Using UPET 0.3.1 with PET-OMat-S, I searched for the pressure at which the lattice parameter a of ZnSe (wurtzite) comes to 4.0293 Å, within 0.0020 Å. The settings we could run are 0, 0.5, 1 and 2 GPa. Nothing in between was computed.

Run 1 at 0 GPa comes out at 4.0533 Å. Pressure usually shortens the lattice parameters. Given that the value is too high, 1 GPa is the sensible next setting, and it gives 4.0296 Å. That is within the tolerance, so the search stops here.